The search covers 13 crystals of space group R3m, and ends when a candidate with a Young's modulus of 366.5 GPa, within 10.0 GPa, is found. Each PET-OMAD-S calculation is done in UPET.

The candidates and their formation energy, taken from earlier calculations, are shown below.

| candidate | formation energy (eV/atom) |
|---|---|
| Y2ScAlN4 | -1.662 |
| TiRuCN | -0.531 |
| Al7SbAs6 | -0.371 |
| CdSnAsP | 0.008 |
| Hf3Ta2Nb2N7 | -1.482 |
| SiSn9 | 0.052 |
| GaIn4SbAs4 | -0.185 |
| TaZnSb2 | 0.576 |
| LiGaSe2 | -0.783 |
| Li4Al2CdPd | -0.368 |
| Ti3Nb2CN4 | -1.469 |
| ZrMoCN | -0.845 |
| ZrZnSb2 | 0.110 |

Among crystals of space group R3m, a higher formation energy has mostly gone with a lower Young's modulus in earlier results. The search uses this to pick the next candidate.

First, Al7SbAs6 is calculated: 87.1 GPa. Too low, so Hf3Ta2Nb2N7 is chosen next for its lower formation energy of -1.482 eV/atom. Its result is 359.6 GPa. This is the crystal that matches 366.5 GPa, so the search finishes here.